This example shows how to search 10 crystals that contain carbon for a mean nearest-neighbour distance of 2.214 Å, to within 0.010 Å, by calculating the mean nearest-neighbour distance of one candidate at a time with PBE in SIESTA.

For every candidate we already know the mean atomic mass, as shown in the following table.

```
candidate	structure	mean atomic mass (u)
Hf4SiC	Imma	126
HfTaC2	P4/nmm	96
WC	WC type	98
YIrC2	Amm2	76
Hf4CN3	C2/m	96
Si4Ge3C	Pm	43
NbSiC2	R3m	36
MoSiC2	P-4m2	37
Ta3Al2C5	C2/m	66
TiTa2C3	C2/m	74
```

For crystals that contain carbon, earlier results suggest that the mean nearest-neighbour distance is mostly larger where the mean atomic mass is higher. This is our guide in choosing the next candidate. The first candidate is Hf4SiC. Its mean nearest-neighbour distance comes out as 2.349 Å. That is too high, so we pick a crystal with a lower mean atomic mass: WC, whose mean atomic mass is 98 u. It gives 2.211 Å. This is within the tolerance, so this crystal is the one we were looking for.